Search for the pressure that brings the lattice parameter a of In3Cu5O4 (Pm) to 5.159 Å, within 0.004 Å. The values are calculated with PBEsol in VASP. Runs can be made only at 0, 2, 4, 6 and 8 GPa. Settings in between cannot be run.

First run: 0 GPa, giving 5.187 Å. Because pressure usually shortens the lattice parameters and the current value is too high, the next setting to try is 2 GPa. This yields 5.176 Å. From the last two runs, a straight line puts the target at about 5.1 GPa. At 6 GPa the value is 5.131 Å. Draw a straight line through the last two results. It meets the target at roughly 3.5 GPa. Next run: 4 GPa, giving 5.161 Å. The tolerance is met. The search stops here.